Here the search is over 10 crystals of three elements for a mean nearest-neighbour distance of 1.877 Å, allowing 0.040 Å. The calculations are done one at a time with LDA in CP2K. For each candidate, the known mean atomic mass is given in the following table.

```
candidate         mean atomic mass (u)
MgTi2O5 (Cmcm)                      25
ZnCdSe2 (Pmc2_1)                    84
LaPbS2 (P4/mmm)                    103
Hg2TeSe (I-42d)                    152
Ga4As3P (Pc)                        67
In2AsP (Cm)                         84
Zr3GeSn2 (Cm)                       97
Sc2SeO2 (I4/mmm)                    40
MgCoO2 (P3m1)                       29
Cd3SO6 (P2_1/m)                     47
```

Earlier results for crystals of three elements suggest that a higher mean atomic mass usually goes with a larger mean nearest-neighbour distance, and we use that to guide the choice. The first candidate, MgCoO2, gives 1.933 Å. That is too high, so the next candidate should have a lower mean atomic mass: MgTi2O5, with 25 u. It gives 1.875 Å. So this is the one, and the search ends after two runs.